At which pressure does the volume per atom of LaCeRu4 (F-43m) come to 16.4 Å³, within 0.1 Å³? We determine this with PBEsol in VASP. The available settings are 0, 4, 8, 12 and 16 GPa, and no others.

The search begins at 0 GPa, where the result is 17.7 Å³. The value so far is too high. Since pressure lowers the volume per atom, the next run moves to 4 GPa, which gives 17.4 Å³.

The last two runs, joined by a straight line, point to about 17.3 GPa. At 16 GPa, the nearest available setting, the result is 16.4 Å³. This is close enough to the target of 16.4 Å³, which ends the search after three runs.